Calculations with PBE (GPAW 26.7.0) were used to establish which biaxial strain in the (0001) plane brings the volume per atom of Ge (P6_3/mmc) to 24.887 Å³, with a tolerance of 0.090 Å³. Runs are restricted to -2.4, -1.2, 0, +1.2 and +2.4 %.

The first run, at 0 %, gives 23.971 Å³. Given that stretching a crystal usually gives it more volume, and that the value so far is too low, the next setting is +1.2 %. It gives 24.432 Å³.

The linear estimate based on the last two runs is about +2.4 %. Running at the nearest available setting, +2.4 %, yields 24.918 Å³. With this value inside the tolerance, the search is complete.

In the table that follows, each run mentioned above appears in the order in which it was performed.

```
strain (%)	volume per atom (Å³)
0	23.971
1.2	24.432
2.4	24.918
```